The band gap of Li3N (P6/mmm) depends on the biaxial strain in the (0001) plane. We seek the setting that gives 1.05 eV, within 0.01 eV, using calculations with AM05 in VASP. The search is restricted to the settings at which runs can be performed, namely -2, -1, 0, +1 and +2 %.

A first calculation at -1 % gives a value of 1.07 eV.

The value exceeds the target, but one run does not tell us which way to proceed. We therefore try +1 %, which gives 1.03 eV.

A straight line through the last two runs reaches the target at about 0.0 %. The nearest available setting is 0 %, which gives 1.05 eV.

This lies within the tolerance of the target, and the search ends here after three runs.